It is to be determined at which thickness of a film with (11-20) faces a mean nearest-neighbour distance of 2.2850 Å ± 0.0020 Å is obtained for YZnPO (R-3m). MACE-MPA-0 calculations are run in MACE for this. The runs are restricted to 3.8, 5.8, 7.7 and 9.6 Å.

The search is started at 7.7 Å, where 2.2929 Å results. The value is too high. Since the direction is not yet known, 5.8 Å is tried next, and 2.2843 Å is obtained. With this, the target of 2.2850 Å is met within the tolerance, and the search is ended.